# Finding the share of Si replaced by Sn that gives SiC (zinc blende) the required mean nearest-neighbour distance

To find the share of Si replaced by Sn that gives SiC (zinc blende) a mean nearest-neighbour distance of 1.899 Å (within 0.010 Å), we ran a series of PBE calculations in GPAW. For this question, the choice is limited to 0, 25, 50, 75 and 100 %, since those are the only settings at which runs are possible.

Starting at 75 %, we obtain 2.035 Å. That is too high, and a single run does not tell us which way to move. A second run at 100 % gives 2.199 Å. Drawing a straight line through the last two results, the target falls at about 54 %. The nearest setting we can use is 50 %. It gives 1.997 Å.

A linear estimate from the last two runs puts the target near 26 %. We run at 25 %, the closest available setting, and get 1.953 Å. We moved toward the target but did not reach it, so we continue to 0 %. The result is 1.900 Å. This is acceptably close to the target of 1.899 Å, so the search is complete.